Among 10 sheets that contain silicon, one with a band gap of 1.362 eV is sought. The tolerance is 0.080 eV. Calculations use PBEsol in VASP and cover one candidate per run. Earlier calculations give the mean nearest-neighbour distance for every candidate. The table lists them.

| candidate | mean nearest-neighbour distance (Å) |
|---|---|
| SiGeCS | 1.96 |
| SiSnSe3S | 2.47 |
| Si3As2P | 2.32 |
| GeSiO3 | 1.82 |
| SiSnTe | 2.88 |
| Si5P | 2.37 |
| SiAs | 2.36 |
| Ta2SiS2 | 2.50 |
| InSiS3 | 2.24 |
| MoSiGe2O6 | 1.86 |

Among sheets that contain silicon, a larger mean nearest-neighbour distance mostly goes with a smaller band gap. Earlier results show this. The search uses it as a guide.

First, InSiS3 is tried. Its band gap is 1.993 eV. The last result is too high. A crystal with a larger mean nearest-neighbour distance is next. This is Si5P, with a mean nearest-neighbour distance of 2.37 Å. It gives 0.000 eV. By a straight line through the last two points, the target needs a mean nearest-neighbour distance of about 2.28 Å. Of the remaining crystals, Si3As2P is closest with 2.32 Å. It yields 1.382 eV. Its value meets the target of 1.362 eV within the tolerance. The search stops with this crystal.